Searching among crystals of space group Fm-3m for a chosen net spin moment per atom

A net spin moment per atom of 1.50 μB, within 0.06 μB, is the target. The 8 candidates are crystals of space group Fm-3m, and each is calculated individually with LDA in Quantum ESPRESSO 7.5. The structures were not relaxed at the level used here. They were relaxed beforehand with PBE. The density of states near the Fermi level of each candidate is known from earlier calculations. The following table lists these values.

| candidate | DOS within 0.2 eV of the Fermi level (states/eV per atom) |
|---|---|
| AlFe3 | 0.89 |
| TiTl3F6 | 0.75 |
| GaFe3 | 0.93 |
| Ba2CoMoO6 | 0.46 |
| Fe3Sn | 0.90 |
| Ba2FeMoO6 | 0.21 |
| Tl3RuF6 | 0.75 |
| Fe3Si | 0.81 |

For crystals of space group Fm-3m, earlier results link density of states near the Fermi level and net spin moment per atom. Those with a higher density of states near the Fermi level mostly have a larger net spin moment per atom. This relation guides the choice. The first candidate, Fe3Si, gives 1.22 μB. Since the result is too low, Fe3Sn is chosen next for its higher density of states near the Fermi level of 0.90 states/eV per atom. It yields 1.62 μB. Line through the last two results: density of states near the Fermi level ≈ 0.87 states/eV per atom. Nearest candidate left is AlFe3 at 0.89 states/eV per atom. It gives 1.48 μB. This value is within the tolerance. The search thus ends after three runs with this crystal.